# Finding the pressure at which InPbTe (R-3m) reaches a target density

For InPbTe (R-3m), the pressure is sought at which the density equals 7.150 g/cm³ to within 0.060 g/cm³. The runs use rev-vdW-DF2 in VASP 6.6.1. Calculations can be done at 0, 1.5, 3, 4.5 and 6 GPa and at no other setting.

The first run, at 0 GPa, gives 6.494 g/cm³. It is known that pressure raises the density. With the current value too low, the search continues at 3 GPa, which yields 7.150 g/cm³. This is within the tolerance, and the search ends.